### The pressure at which Bi2Sb2Te3Se3 (Cm) reaches the wanted density

I looked for the pressure at which Bi2Sb2Te3Se3 (Cm) has a density of 7.44 g/cm³, within 0.04 g/cm³. The runs used PET-MAD-S 1.6+D3(BJ) in UPET. The calculations can only be done at 0, 1.5, 3 and 4.5 GPa, so those are the values to pick from.

First I tried 1.5 GPa. The result was 7.19 g/cm³. We are too low at this point. It is known that pressure raises the density. That points to 3 GPa, which gives 7.42 g/cm³. This lies within the tolerance of the target. The search took two runs.